Calculations with PBE in CP2K are used to determine the strain along [110] under uniaxial stress at which GaBAs2 (P-4m2) has a volume per atom of 18.32 Å³, within 0.02 Å³. Because the runs were restricted to -3.6, -2.4, -1.2 and 0 %, intermediate settings are not considered here.

A first calculation is made at 0 % and gives 18.63 Å³. It is known that stretching a crystal usually gives it more volume. With the current value too high, the search therefore continues at -2.4 %, where the result is 18.42 Å³.

A linear estimate based on the last two results gives about -3.5 %. At -3.6 %, the nearest available setting, the value is 18.32 Å³. With this value inside the tolerance, no further runs are needed.